To find a minimum direct gap of 2.055 eV, within 0.100 eV, among 13 crystals of space group P3m1, I ran PBEsol calculations in VASP for one candidate after another.

Below, the candidates are listed with their mean atomic mass, known in advance.

| candidate | mean atomic mass (u) |
|---|---|
| Cd5HgTe6 | 127.4 |
| Sr2PH | 51.8 |
| ZnBeHgTe3 | 109.6 |
| ZrHfSnO6 | 53.8 |
| Lu2YSc3O9 | 47.8 |
| Al2GaP3 | 36.1 |
| Zn5PbTe5S | 100.3 |
| MgHg2PbS4 | 95.1 |
| LiInS2 | 46.5 |
| MgGePN | 35.5 |
| Mg3CdO4 | 31.2 |
| LiAgBrCl | 57.5 |
| Sc3BN4 | 25.2 |

Earlier results for crystals of space group P3m1 show that those with a higher mean atomic mass mostly have a smaller minimum direct gap, and this is used to guide the choice of candidates.

Starting with ZnBeHgTe3, the result is 0.502 eV.

That is too low, so the next candidate should have a lower mean atomic mass: LiAgBrCl, at 57.5 u. It gave 2.101 eV.

The search ends with LiAgBrCl, whose result of 2.101 eV meets the target.